# Finding the share of Si replaced by Ru that gives Si2N2O (Cmc2_1) the wanted lattice parameter a

Here's the question: at which share of Si replaced by Ru does the lattice parameter a of Si2N2O (Cmc2_1) reach 9.285 Å, to within 0.020 Å? We answer it with r2SCAN calculations in the unnamed code. Our options for the calculation are 0, 6.25, 12.5 and 25 %. Any answer has to be one of these.

At 6.25 %, the first calculation comes out at 8.991 Å. This falls short of the target. One result alone doesn't tell us which way to go, so a second run at 12.5 % follows and gives 9.107 Å. A straight line through the last two runs hits the target at about 22.1 %. The nearest available setting is 25 %, and there we get 9.273 Å. That is within the tolerance, so we stop.